Using PBEsol in GPAW 26.7.0, we calculate the band gap of 11 crystals that contain scandium one after another until one reaches 2.433 eV within 0.100 eV. The structures come from a prior relaxation with PBE.

The table below lists the mean atomic mass of each candidate, which is known beforehand.

```json
[
  {"candidate": "YScAlN3", "structure": "Imm2", "mean atomic mass (u)": 34},
  {"candidate": "LaLuSc2O6", "structure": "I-42m", "mean atomic mass (u)": 50},
  {"candidate": "ScGa5Co", "structure": "P4/mmm", "mean atomic mass (u)": 65},
  {"candidate": "LaScNb2O8", "structure": "I-4", "mean atomic mass (u)": 41},
  {"candidate": "LaScAl2O6", "structure": "P4/mmm", "mean atomic mass (u)": 33},
  {"candidate": "Sc2SeC", "structure": "R3m", "mean atomic mass (u)": 45},
  {"candidate": "LuScP2", "structure": "P4/mmm", "mean atomic mass (u)": 70},
  {"candidate": "LaScAlBiO6", "structure": "R3", "mean atomic mass (u)": 52},
  {"candidate": "ScInN2", "structure": "P4/nmm", "mean atomic mass (u)": 47},
  {"candidate": "ScGaO3", "structure": "R-3", "mean atomic mass (u)": 33},
  {"candidate": "Sc2HfGeO7", "structure": "Cmc2_1", "mean atomic mass (u)": 41}
]
```

For crystals that contain scandium, earlier results link a higher mean atomic mass to a smaller band gap in most cases, which directs the search.

1. The search begins with LaLuSc2O6, which yields 3.422 eV.
2. This is too high, so we turn to a crystal with a higher mean atomic mass: LaScAlBiO6, with 52 u, gives 2.380 eV.

With this result, the search finds the crystal that matches the target of 2.433 eV.